Search over biaxial strain in the (010) plane for a wanted density of Ni4B3 (Pnma)

The question was at which biaxial strain in the (010) plane the density of Ni4B3 (Pnma) reaches 7.82 g/cm³, within 0.01 g/cm³. It was answered by calculations with PBEsol in VASP. Calculations are restricted to the settings -1.6, -0.8, 0, +0.8 and +1.6 %, and no others can be run.

First, a run at 0 % was made, giving 7.77 g/cm³. So far the value is too low. The next setting, −0.8 %, was picked on the side indicated by the fact that stretching a crystal usually lowers its density, and it gave 7.82 g/cm³. This agrees with the target of 7.82 g/cm³ within the tolerance. In total, two runs were made.